Finding the pressure at which Al3BSb4 (Pmm2) reaches a given volume per atom

The task is to find the pressure for which the volume per atom of Al3BSb4 (Pmm2) equals 24.7 Å³, allowing 0.1 Å³. Runs are done with CHGNet 0.3.0 in the chgnet package. Possible settings for the runs: 0, 1.5, 3 and 4.5 GPa only.

First run at 3 GPa: 23.8 Å³.

0 GPa next, because the value is too low and pressure lowers the volume per atom. Result: 25.9 Å³.

The last two runs, joined by a straight line, meet the target at roughly 1.7 GPa. Using 1.5 GPa, the nearest available, gives 24.7 Å³.

Inside the tolerance, so search finished. Total: three runs.